Which biaxial strain in the (001) plane brings the strain normal to the plane of AuSn2Sb2 (Aea2) to 2.0 %, within 0.3 %? The answer is sought with PBEsol in the unnamed code. Calculations are available only at the following settings: -2, -1, +1 and +2 %.

Starting at -2 %, the run gives 2.5 %.
The value so far is too high. Since a crystal that is stretched in a plane usually gets thinner across it, the next run moves to -1 %, which gives 1.2 %.
Between the neighbouring settings -2 % and -1 % the result passes the target value of 2.0 %, but neither lies within the tolerance. The best available setting is -2 %, which gives 2.5 %. Interpolating linearly puts the target at about -1.6 %.